Screening crystals of two elements for a chosen value of the density

Calculations with PBE in the unnamed code are used, one candidate at a time, to find which of 11 crystals of two elements has a density of 12.03 g/cm³ to within 0.40 g/cm³.

Already known for all candidates, the mean atomic mass is collected in the table below.

| candidate | structure | mean atomic mass (u) |
|---|---|---|
| GeSn | CsCl type | 95.67 |
| Cr4F | Fmmm | 45.40 |
| In7O | Fm-3m | 102.47 |
| PtGe | P4/mmm | 133.86 |
| Si2Sn | P-62m | 58.29 |
| Au2Pd | cubic Laves | 166.79 |
| Mg2Se | P4_2/nmc | 42.53 |
| Co2S | antifluorite | 49.98 |
| SiC | zinc blende | 20.05 |
| Mo3Si | Pm-3n | 78.98 |
| Sc7As | P4/mmm | 48.70 |

Within crystals of two elements, earlier results show that the density is mostly higher where the mean atomic mass is higher. This tendency guides the selection.

Starting with In7O, the calculation gives 6.75 g/cm³. Since the value is too low, a crystal with a higher mean atomic mass is chosen next. This is Au2Pd, with 166.79 u, and it gives 14.95 g/cm³. A straight line through the last two results puts the target at a mean atomic mass of about 143.89 u. Of the candidates left, PtGe comes nearest at 133.86 u, and it gives 12.27 g/cm³. The tolerance is satisfied, which identifies this crystal as the one the search was looking for.